The aim is to locate the thickness of a film with (100) faces for which the band gap of SiGeN2O (P2_1) comes to 4.823 eV within 0.020 eV, using PBE0@PBE in GPAW. The geometries used here come from an earlier relaxation with PBE. The choice is restricted to 4.8, 9.7, 14.5 and 19.3 Å, since those are the only settings at which runs can be made.

The search begins at 9.7 Å, which gives 4.995 eV.

The result lies above the target, and a second run at 19.3 Å is needed to see which way the value moves. It comes out at 5.165 eV.

Reversing direction after a step the wrong way, the run at 4.8 Å gives 4.814 eV.

The result is within the tolerance, which ends the search after three runs.